A search among films that contain mercury for a given electron affinity: progress report

Using LDA in CP2K, we calculate the electron affinity of 9 films that contain mercury one at a time until we find one at 4.62 eV, within 0.03 eV. We did not relax the structures with the same method. They had been relaxed with PBE before these calculations.

The table below lists the band gap of each candidate, taken from earlier calculations.

```
candidate            crystal structure    film  band gap (eV)
MgHg2Te2Se(100)                  I-4m2   4.6 Å          1.284
ZnCd2Hg2Te5(11-20)                 R3m   6.9 Å          1.172
ZnCdHgS3(11-20)                   P3m1   6.1 Å          1.466
Cd4HgS5(11-20)                     R3m   8.4 Å          1.287
ZnHg4Te5(100)                    I-4m2   4.6 Å          1.499
ZnHg4S5(11-20)                     R3m   4.2 Å          1.427
Cs2HgO2(110)                    I4/mmm   6.4 Å          1.967
Cu2HgI4(101)                     I-42m  16.7 Å          0.774
Zn2Hg2TeSe2S(11-20)                R3m   8.6 Å          1.011
```

Within films that contain mercury, earlier results link a larger band gap to a smaller electron affinity in most cases. This relation shapes the choice of candidates. The search begins with MgHg2Te2Se(100), with an electron affinity of 4.36 eV. That is too low, so the next candidate should have a smaller band gap. We chose ZnCd2Hg2Te5(11-20), whose band gap is 1.172 eV, and it gives 4.17 eV. Here the rule of thumb fails. ZnCd2Hg2Te5(11-20) moves away from the target, so more than the band gap matters. Since the value is too low, we picked Zn2Hg2TeSe2S(11-20), which has a smaller band gap of 1.011 eV. The result is 4.62 eV. With this value inside the tolerance, the search is complete and this crystal is the answer.